### Which biaxial strain in the (0001) plane yields the wanted minimum direct gap for CdPbSeS (R3m)

At what biaxial strain in the (0001) plane does CdPbSeS (R3m) have a minimum direct gap of 1.41 eV, within 0.02 eV? vdW-DF-C09 runs in SIESTA 5.4.2 are used to find out. The available settings are -1.5, 0, +1.5 and +3 %, and nothing in between can be run.

Starting at 0 % yields 1.29 eV.
The value falls short of the target. To find the direction, a second run is made at +3 %. Result: 1.02 eV.
By a linear estimate, the target lies near -1.3 %. The next run uses the nearest setting, -1.5 %, and returns 1.40 eV.
Here the search ends, since the result is within the tolerance.